We want to find the share of In replaced by Ga at which In2Pt (antifluorite) has a lattice parameter a of 6.3631 Å, give or take 0.0010 Å. To get there, we run PBEsol in the unnamed plane-wave code. We can only run it at 0, 2.5, 3.85 and 6.25 %, so those are the settings to pick from.

Starting at 0 %, we get 6.3718 Å. Here the first run already used the outermost setting and landed too high. With only one side left to try, we take 3.85 %, and the result is 6.3560 Å.

If you draw a straight line through the last two points, it reaches the target near 2.1 %. So we go to 2.5 %, the closest available, and get 6.3628 Å. That lands inside the tolerance around the target of 6.3631 Å, so we stop.